### Selection of a crystal with a given density from crystals of space group Cm that contain sulfur

For 13 crystals of space group Cm that contain sulfur, the density is computed one by one with PBE using VASP 6.6.1, until a value of 6.648 g/cm³ within 0.090 g/cm³ is found. For each candidate, the mean atomic mass is available in advance, as shown below.

```
candidate      mean atomic mass (u)
ZrHf2SiS8                     61.06
Ag2Sb2Te3S3                   93.82
Sn2Pb3SeS4                   106.62
Sc2Ge2Te3S2                   75.79
Ag10P2S8I3Cl                  75.55
Cd4Se3S                       89.83
Si2Sn2SO7                     36.47
La4TeS3O4                     70.28
BaPb3S2O10                    61.44
Ge4SN4O                       39.46
Hg4Se3S                      133.92
Cd6Se5S                       91.78
Sn3Pb3TeSe2S3                113.29
```

Among crystals of space group Cm that contain sulfur, those with a higher mean atomic mass have mostly been found to have a higher density as well. The choice is guided accordingly.

A first calculation is made for La4TeS3O4, giving 5.634 g/cm³.

Since the result is too low, a higher mean atomic mass is required. The candidate Ag2Sb2Te3S3 (93.82 u) gives 5.206 g/cm³.

The result for Ag2Sb2Te3S3 moved away from the target, contrary to the rule of thumb, so the mean atomic mass is evidently not the only factor. The search is continued. As the value lies below the target, Hg4Se3S is selected, having a higher mean atomic mass of 133.92 u. It gives 7.441 g/cm³.

By a straight line through the last two points, the target lies near a mean atomic mass of 119.69 u. Sn3Pb3TeSe2S3, with 113.29 u, comes closest and gives 6.629 g/cm³.

The crystal looked for is thus identified, its result matching the target of 6.648 g/cm³.